### Which of the crystals that contain nickel has the required Fermi velocity

Which of 9 crystals that contain nickel has a Fermi velocity of 6.49 ×10⁵ m/s, within 0.20 ×10⁵ m/s? We calculated the Fermi velocity for one candidate at a time with BLYP in SIESTA.

Previous calculations provide the volume per atom for every candidate, listed below.

| candidate | volume per atom (Å³) |
|---|---|
| NiSi (zinc blende) | 17.947 |
| CoNi (NiAs type) | 11.242 |
| NiSi (CsCl type) | 12.081 |
| NiSi (P6_3/mmc) | 16.228 |
| NiCu (P4/mmm) | 11.790 |
| AlNi (CsCl type) | 12.636 |
| NiH (rock salt) | 6.771 |
| TiAlNiCu (F-43m) | 13.705 |
| NiSi (NiAs type) | 13.498 |

For crystals that contain nickel, earlier results show that a larger volume per atom mostly goes with a higher Fermi velocity. The choice of candidate follows this.

For AlNi, the first candidate, the Fermi velocity is 7.06 ×10⁵ m/s.

Above the target, hence a smaller volume per atom: NiCu, with 11.790 Å³, gives 2.77 ×10⁵ m/s.

A linear estimate from the last two points suggests a volume per atom near 12.524 Å³. The closest remaining candidate is NiSi (CsCl type), at 12.081 Å³, giving 6.54 ×10⁵ m/s.

This crystal matches the target of 6.49 ×10⁵ m/s, and the search stops.